There are 15 crystals that contain zinc to choose from, and the goal is an isotopically pure lattice thermal conductivity at 300 K of 17 W/(m K) within 1 W/(m K). Candidates are calculated in turn with PBEsol in VASP.

Earlier calculations already provide the Debye temperature of all candidates:

\begin{tabular}{lrr}
\hline
candidate & structure & elastic Debye temperature (K) \\
\hline
MgZn3S4 & P-43m & 341 \\
ZnCd2Te3 & Imm2 & 178 \\
Zn2GaCuS4 & I-42m & 362 \\
ZnGeN2 & I-42d & 593 \\
Zn2GaIn3O8 & R-3m & 452 \\
ZnBeS2 & I-42d & 483 \\
ZnBeS2 & Pmc2\_1 & 474 \\
ZnBeS2 & R3m & 469 \\
ZnCd2Se3 & I-4m2 & 205 \\
MgZn2O3 & P3m1 & 438 \\
MgZnTe2 & P3m1 & 194 \\
ZnBeS2 & P-4m2 & 477 \\
LiZnN & half-Heusler & 668 \\
Zn3CdO4 & P-4m2 & 323 \\
MgZn5Se6 & Pmm2 & 267 \\
\hline
\end{tabular}

For crystals that contain zinc, earlier results link a higher Debye temperature to a higher isotopically pure lattice thermal conductivity at 300 K in most cases. This is used to pick the next candidate.

The first candidate is MgZnTe2, with an isotopically pure lattice thermal conductivity at 300 K of 8 W/(m K). To bring the value up, the next candidate has a higher Debye temperature: MgZn5Se6 (267 K). The result is 13 W/(m K). A linear estimate from the last two points places the target near a Debye temperature of 325 K. The nearest candidate left is Zn3CdO4 (323 K), which gives 17 W/(m K). The value is acceptably close to 17 W/(m K), which makes this crystal the answer.